In this exercise we look among 11 crystals that contain germanium for one with a band gap of 2.3 eV, within 0.2 eV. The band gap is calculated for one candidate at a time with r2SCAN+D3(BJ) in GPAW. Before these calculations, all structures were relaxed with a different method, PBE. For each candidate we already know the mean atomic mass, as listed below.

```
candidate    structure  mean atomic mass (u)
GeO2              Pbcn                 34.88
CdGeAsN           P3m1                 68.49
Ba3Al3SiGe2        R32                 74.03
Cs2GePbCl6      P4/mmm                 75.84
GeO2            P3_121                 34.88
CdGeSbN           P3m1                 80.20
GeO2            P3_221                 34.88
CdGeBiN           P3m1                102.01
Si3GeO8           C2/m                 23.74
CdGePN            P3m1                 57.51
ZnGeO3             R-3                 37.20
```

For crystals that contain germanium, earlier results suggest that a higher mean atomic mass mostly goes with a smaller band gap. This trend helps us decide which candidate to try next.

We begin the search with ZnGeO3, obtaining a band gap of 2.7 eV. Too high. A crystal with a higher mean atomic mass should bring us closer, so we try CdGeAsN with 68.49 u, which gives 0.2 eV. Too low. A crystal with a lower mean atomic mass should bring us closer, so we try CdGePN with 57.51 u, which gives 0.7 eV. After three runs, the search ends without a match. Judging by the results so far and the rule that guided the search, the crystal we want should have a mean atomic mass between 37.20 u and 57.51 u, yet none of the untried candidates falls in that range. The closest result was that of ZnGeO3, at 2.7 eV.